The minimum direct gap of Mg2Zn3O5 (C2/m) depends on the shear strain between [010] and [100]. Target: 2.55 eV, tolerance 0.01 eV. Each run is a PBE calculation in GPAW. The calculations cover 0, +1.5, +3 and +4.5 %. No other settings are available.

Start at 0 %. Result: 2.64 eV. The first run used a setting at the end of the range. Its result was too high. Only settings on one side remain. The next run uses +1.5 %. It gives 2.61 eV. The last two points, joined by a straight line, hit the target near +4.5 %. Next run: +4.5 %. Result: 2.50 eV. A linear estimate puts the target near +3.1 %. The run at +3 %, the nearest available, gives 2.56 eV. That meets the target of 2.55 eV within the tolerance. No further runs are needed.